For K2CdSe2O6 (R-3m), a minimum direct gap of 5.20 eV is wanted, within 0.02 eV. The biaxial strain in the (0001) plane that gives it is found from HSE06@PBE calculations in GPAW 26.7.0. A separate method, PBE, was used earlier to relax the structures. Available settings: -1, -0.5, 0, +0.5 and +1 %. No other settings can be run.

At 0 %, a first value of 5.39 eV is obtained.

The value is too high. Which way to go cannot be told from one run. A second run at +1 % gives 5.20 eV.

This is within the tolerance, and the search ends.